### Selecting a crystal by minimum direct gap among crystals of space group I4/mmm

Among 8 crystals of space group I4/mmm, a crystal with a minimum direct gap of 3.9 eV, within 0.1 eV, is sought. Each minimum direct gap comes from a revPBE+D3(BJ) calculation in CP2K 2026.2, done one candidate after another. Relaxation of the structures had been done with PBEsol in advance.

Below, the known mean atomic mass is given for each candidate.

```
candidate,mean atomic mass (u)
Mg3H2Cl4,24.1
Lu2MgO4,62.6
Ba8Sb4H2O,106.9
Ba8As4H2O,94.4
Ba8Bi4H2O,130.2
Ba8P4H2O,82.7
Lu2ZnO4,68.5
K2HgO2,62.2
```

Among crystals of space group I4/mmm, a higher mean atomic mass has mostly gone with a smaller minimum direct gap in earlier results. The search uses this as a guide.

1. Ba8As4H2O is the first candidate. Its minimum direct gap is 0.7 eV.
2. Mg3H2Cl4 follows, as its mean atomic mass of 24.1 u is lower and the last result was too low. The result is 3.9 eV.

This matches the target of 3.9 eV within the tolerance, and after two runs the crystal sought has been found.